At which biaxial strain in the (110) plane does the density of Sr2TiNbO6 (P4/mmm) come to 5.322 g/cm³, within 0.010 g/cm³? This is answered with calculations in UPET 0.3.1, using PET-OMat-S. Runs can be carried out at -1.6, -0.8, 0, +0.8 and +1.6 % and at no other settings.

We begin with a run at 0 %. This gives 5.259 g/cm³. At this point the value is too low. The relevant fact is that stretching a crystal usually lowers its density. This points to -0.8 % as the next setting. The run gives 5.318 g/cm³. This is within the tolerance of the target. The search stops here.